## Finding the biaxial strain in the (0001) plane that gives NbSnSe2S2 (P3m1) a wanted volume per atom

This section searches for the biaxial strain in the (0001) plane that brings the volume per atom of NbSnSe2S2 (P3m1) to 23.271 Å³, within 0.050 Å³. All runs use rev-vdW-DF2 in VASP 6.6.1. Only the settings -1.6, -0.8, 0, +0.8 and +1.6 % are open to us for calculations.

We start at 0 % and obtain 22.764 Å³. So far the result is too low. We know that stretching a crystal usually gives it more volume. This points to +1.6 %, which yields 23.254 Å³. This meets the target of 23.271 Å³ within the tolerance, and the search finishes after two runs.